**A target minimum direct gap among crystals of three elements**

The aim was to find, among 15 crystals of three elements, one whose minimum direct gap is 1.19 eV to within 0.10 eV, calculating candidates one after another with LAK in VASP. We took structures that had already been relaxed with PBEsol. The table gives the known mean atomic mass of every candidate.

```
candidate	mean atomic mass (u)
HfTiSe4 (Pc)	90
NbNO (I4_1md)	41
AlInP2 (R3m)	51
Cs3TaO8 (I-42m)	59
AuReO4 (I4_1/a)	75
InBP2 (R3m)	47
Sc2AlN3 (Immm)	26
Mg2SeS (P6_3mc)	40
Li7VO6 (R3)	14
ZrSi5N8 (I-4)	25
Al3BiAs2 (I-4m2)	73
WMoO6 (P4cc)	47
NbAlO4 (Pmn2_1)	31
Ga2InN3 (Immm)	49
SiGe2Sn (Fmm2)	73
```

Among crystals of three elements, a higher mean atomic mass has mostly gone with a smaller minimum direct gap in earlier results, and this guides which candidate to try.

The search began with NbAlO4, with a result of 3.17 eV.

Since the result is too high, we chose Cs3TaO8, whose mean atomic mass is higher at 59 u, and obtained 4.22 eV.

With Cs3TaO8 the value moved the wrong way, so the mean atomic mass is not the only factor at work, and we carried on with the remaining candidates. Since the result is too high, we chose HfTiSe4, whose mean atomic mass is higher at 90 u, and obtained 0.86 eV.

Since the result is too low, we chose AuReO4, whose mean atomic mass is lower at 75 u, and obtained 1.20 eV.

With this the target of 1.19 eV is met within the tolerance, and this crystal is the answer.